At which pressure does the minimum direct gap of KCl (rock salt) come to 5.219 eV, within 0.030 eV? This is determined here with PBE+D3(BJ) calculations carried out in GPAW. The geometries were taken from an earlier relaxation with r2SCAN. Runs can be carried out only at 0, 1, 2, 3 and 4 GPa, so the answer has to be found among these settings.

At 3 GPa, the first run gives a value of 5.476 eV. The result so far is too high, but with only one point the direction of change is not yet known. A second run at 2 GPa gives 5.356 eV. The last two runs define a straight line that crosses the target at about 0.9 GPa. Of the available settings, 1 GPa is closest, and it yields 5.220 eV. This is within the tolerance, and the search ends here after three runs.